Search over share of Ni replaced by Co for Mg2Ni (P6_222). Goal: net spin moment per atom 0.33 μB ± 0.01 μB. Each run uses PBEsol in the unnamed plane-wave code. Runs are available only at 33.3, 50, 83.3 and 100 %.

The first run, at 50 %, gives 0.13 μB. Below target, direction not yet known. A second run at 100 % yields 0.33 μB. This is within tolerance. The search ends.